In this example we wanted to know at which pressure the density of LiSn2BiO6 (R3) reached 7.573 g/cm³, within 0.020 g/cm³. We answered this with PET-MAD-S 1.6+D3(BJ) calculations in UPET 0.3.1. We could only run calculations at 0, 2, 4, 6 and 8 GPa, so we limited the search to these settings.

The first run, at 0 GPa, gave 7.338 g/cm³. At this point the value was too low. We knew that pressure raises the density, so we chose 2 GPa as the next setting, on the side that this pointed to. It gave 7.455 g/cm³. A linear estimate from the last two runs put the target near 4.0 GPa. We used 4 GPa, the closest setting we could take, and obtained 7.565 g/cm³. That result fell within the tolerance of the target, and we ended the search after three runs.